At what biaxial strain in the (10-10) plane does the mean nearest-neighbour distance of GaIn2Sb3 (P3m1) reach 2.7623 Å, to within 0.0020 Å? We answer this with calculations using PBEsol in VASP. The runs are restricted to 0, +1.5, +3 and +4.5 %, and no other settings can be used.

A first run at 0 % yields 2.7351 Å. Our value is too low. It is known that stretching a crystal usually moves its atoms apart, so the search continues with +1.5 %. This gives 2.7477 Å.

A straight line through the last two runs reaches the target at about +3.2 %. The nearest available setting is +3 %, which gives 2.7611 Å. As this falls within the tolerance, we stop the search, having made three runs in total.